**Pressure as a handle on the volume per atom of HfTaC2 (P4/mmm)**

In this exercise, the pressure is varied until the volume per atom of HfTaC2 (P4/mmm) lies within 0.040 Å³ of 11.249 Å³. The volume per atom is calculated with PBE in VASP 6.6.1. You may choose from 0, 5, 10, 15 and 20 GPa, and no other settings are possible.

The first run, at 0 GPa, gives 11.807 Å³.

So far the result is too high, and it is known that pressure lowers the volume per atom. The search therefore continues with 5 GPa and obtains 11.606 Å³.

A straight line through the last two runs reaches the target at about 13.9 GPa. The nearest available setting is 15 GPa, which gives 11.251 Å³.

With this, the result is within the tolerance and we stop after three runs.